**Screening indium-doped crystals for a target substitution energy**

I am looking for a crystal among 11 indium-doped crystals whose substitution energy is 1.067 eV, give or take 0.040 eV. Each candidate is calculated separately with PBE in GPAW 26.7.0. The table below lists the change in volume per atom of each candidate from earlier calculations.

| candidate | crystal structure | defect | change in volume (%) |
|---|---|---|---|
| Ge5Sn | P3m1 | In-doped, cell of 24 atoms | -0.271 |
| Ga3SbAs2 | I-4m2 | In-doped, cell of 30 atoms | 1.317 |
| SiGe11 | P3m1 | In-doped, cell of 48 atoms | 1.088 |
| Ti2SiGe | Pmmm | In-doped, cell of 32 atoms | 1.752 |
| ZnTe | zinc blende | In-doped, cell of 32 atoms | 2.592 |
| BaSrAl8 | C2/m | In-doped, cell of 30 atoms | 1.315 |
| Si6GeC | P3m1 | In-doped, cell of 32 atoms | 1.220 |
| Ge2Sn | P3m1 | In-doped, cell of 24 atoms | -0.178 |
| NbSiAs | P4/nmm | In-doped, cell of 24 atoms | 2.545 |
| MgGeN2 | P3m1 | In-doped, cell of 36 atoms | 1.653 |
| Ta2Ga3 | P4/m | In-doped, cell of 30 atoms | 1.202 |

For indium-doped crystals, earlier results link a larger change in volume per atom to a higher substitution energy in most cases. That guided which candidate I took.

For In-doped Ti2SiGe, the first candidate, I get 1.131 eV. The value lies above the target, which points to a smaller change in volume per atom. The next candidate is In-doped MgGeN2, with 1.653 %, and it yields 1.086 eV. This is the crystal I was looking for, so the search ends here.